The aim was to find which of 12 crystals with the spinel structure had a minimum direct gap of 4.2 eV, within 0.1 eV. The minimum direct gap was calculated for one candidate at a time with LDA in CP2K.

The candidates and their known mean atomic masses are listed below.

\begin{tabular}{lr}
\hline
candidate & mean atomic mass (u) \\
\hline
Sc2CdS4 & 47 \\
Mg2SnO4 & 33 \\
Al2CdS4 & 42 \\
La2MgS4 & 61 \\
ZnAl2O4 & 26 \\
Y2CdS4 & 60 \\
CdAl2O4 & 33 \\
Ga2CdO4 & 45 \\
ZnAl2Se4 & 62 \\
CaIn2O4 & 48 \\
ZnAl2S4 & 35 \\
In2CdS4 & 67 \\
\hline
\end{tabular}

Earlier results for crystals with the spinel structure showed that those with a higher mean atomic mass mostly had a smaller minimum direct gap. This trend guided the choice of candidates.

The search began with CdAl2O4, which gave 2.8 eV.

Below target, so the search moved to a lower mean atomic mass: ZnAl2O4 (26 u) gave 4.2 eV.

This crystal met the target, so the search stopped here.